**A search among rhenium-doped crystals for a prescribed substitution energy**

From a pool of 12 rhenium-doped crystals, one candidate at a time is calculated with r2SCAN in VASP, with the goal of finding a substitution energy of 3.1 eV to within 0.1 eV. The distance to the site's neighbours of each candidate, known from earlier calculations, is listed below.

\begin{tabular}{lrrr}
\hline
candidate & crystal structure & defect & mean distance to neighbours (Å) \\
\hline
CoSi2 & fluorite & Re-doped, cell of 24 atoms & 2.2960 \\
Nb3Mo13 & Pm-3m & Re-doped, cell of 32 atoms & 2.7358 \\
AlRu & CsCl type & Re-doped, cell of 32 atoms & 2.5723 \\
CdTe & zinc blende & Re-doped, cell of 32 atoms & 2.5993 \\
W2MoSi6 & C222 & Re-doped, cell of 36 atoms & 2.6173 \\
NbCu3Se4 & P-43m & Re-doped, cell of 32 atoms & 2.4002 \\
CrSi2 & P6\_222 & Re-doped, cell of 27 atoms & 2.5539 \\
InP & zinc blende & Re-doped, cell of 32 atoms & 2.3097 \\
HfW2 & cubic Laves & Re-doped, cell of 24 atoms & 2.6664 \\
WMoSi3Ge & P4mm & Re-doped, cell of 24 atoms & 2.6275 \\
MoN & P6\_3mc & Re-doped, cell of 32 atoms & 2.1736 \\
Mo & bcc & Re-doped, cell of 32 atoms & 2.7269 \\
\hline
\end{tabular}

Previous results for rhenium-doped crystals reveal an inverse correlation: those with a larger distance to the site's neighbours mostly exhibit a lower substitution energy. This informs the order of evaluation.

Re-doped Mo is calculated first and gives 0.0 eV.

Since the result lies below the target, the next candidate should have a smaller distance to the site's neighbours. The choice is Re-doped NbCu3Se4 (2.4002 Å), giving 3.6 eV.

With the value too high, a larger distance to the site's neighbours is sought, and Re-doped CrSi2 (2.5539 Å) is selected. It returns 0.5 eV.

On the basis of the results obtained and the rule guiding the search, the sought crystal is expected to have a distance to the site's neighbours between 2.4002 Å and 2.5539 Å. None of the remaining untested candidates falls within this interval, and the search therefore ends without a match after three runs. The closest result was obtained for Re-doped NbCu3Se4, at 3.6 eV.